**Matching a wanted density of states near the Fermi level within crystals of space group Pmmm that contain carbon**

We search 9 crystals of space group Pmmm that contain carbon for a density of states near the Fermi level of 0.42 states/eV per atom, allowing 0.01 states/eV per atom. The density of states near the Fermi level of each candidate is computed separately with PBE in CP2K. Earlier calculations already provide the mean nearest-neighbour distance for every candidate, listed here.

```
candidate    mean nearest-neighbour distance (Å)
Lu2CoRuC2                                  2.048
TaNb3C4                                    2.226
Lu2CoIrC2                                  2.055
Sc2Cu3Ru3C2                                2.165
ZrTaC2                                     2.260
Cd3TeC                                     2.455
Na6TeC                                     2.692
Lu2CoRhC2                                  2.055
Lu2CoPtC2                                  2.068
```

Among crystals of space group Pmmm that contain carbon, a larger mean nearest-neighbour distance has mostly gone with a lower density of states near the Fermi level in earlier results, and the search uses this as a guide. First, Na6TeC: the result is 0.26 states/eV per atom. This is too low, so the next candidate has a smaller mean nearest-neighbour distance: Cd3TeC, with 2.455 Å. It gives 0.26 states/eV per atom. Since the value is below the target, we turn to Sc2Cu3Ru3C2, with a smaller mean nearest-neighbour distance of 2.165 Å. It returns 0.41 states/eV per atom. With this, the crystal that was looked for is found.